At which biaxial strain in the (0001) plane does the mean nearest-neighbour distance of Sr2BBrN2 (R-3m) reach 2.0361 Å, within 0.0009 Å? We answer this with PBEsol calculations in VASP. Only the settings -3, -2, -1 and 0 % are available for runs.

We start at 0 % and obtain 2.0482 Å.

The current result is too high, and stretching a crystal usually moves its atoms apart. The next run therefore uses -1 % and yields 2.0418 Å.

A straight line through the two latest results meets the target near -1.9 %, so the next run uses -2 % and returns 2.0356 Å.

This value falls within the tolerance, and the search concludes.

The runs described above appear below in the order in which they were carried out.

\begin{tabular}{lr}
\hline
strain (\%) & mean nearest-neighbour distance (Å) \\
\hline
0 & 2.0482 \\
-1 & 2.0418 \\
-2 & 2.0356 \\
\hline
\end{tabular}